Calculations with PET-OMat-S, performed in UPET, were used to establish at which share of Si replaced by Ge the bulk modulus of Si4PbC5 (R3m) came to 170.8 GPa within a tolerance of 2.0 GPa. The calculations were restricted to 0, 25, 50 and 100 %, and no other settings were available.

The first run, at 25 %, gave 162.6 GPa. This was lower than the target. A single result did not show in which direction to move, so the calculation was repeated at 50 %, which gave 152.1 GPa. From a linear estimate based on the last two runs, the target was expected at about 5 %. The next run, at 0 %, gave 170.3 GPa. This value satisfied the tolerance set for the target, and the search finished after three runs in total.